This study searches 12 crystals of space group P3m1 that contain nitrogen for a formation energy of -0.2576 eV/atom within 0.0500 eV/atom. Each candidate is evaluated in turn with PBEsol as implemented in VASP 6.6.1. Previously computed values of the volume per atom are collected for all candidates in the following table.

| candidate | volume per atom (Å³) |
|---|---|
| W5MoN6 | 11.58 |
| ScAlBiN3 | 11.89 |
| Al2InN3 | 12.07 |
| TiWN | 11.94 |
| YIn4As3N8 | 15.25 |
| CrMoCN | 9.05 |
| TiVMoN3 | 9.19 |
| AlGa5As2N4 | 14.56 |
| HfTi2MoN4 | 9.94 |
| EuSiN2 | 13.46 |
| In2PN | 20.13 |
| GaIn5As5N | 25.44 |

For crystals of space group P3m1 that contain nitrogen, earlier data suggest that the formation energy is mostly higher where the volume per atom is larger, which is used to direct the search.

We begin with EuSiN2, for which the formation energy is -0.8093 eV/atom. Since the result lies below the target, the next candidate should have a larger volume per atom. The choice is In2PN (20.13 Å³), giving 0.0598 eV/atom. As this exceeds the target, a crystal with a smaller volume per atom is chosen next: YIn4As3N8, with 15.25 Å³, which gives 0.0783 eV/atom. Contrary to expectation, YIn4As3N8 takes the result further from the target. The volume per atom is thus not all that matters, and the search proceeds. Since the result lies above the target, the next candidate should have a smaller volume per atom. The choice is AlGa5As2N4 (14.56 Å³), giving -0.2657 eV/atom. The target is reproduced within the tolerance, and this crystal is accordingly selected.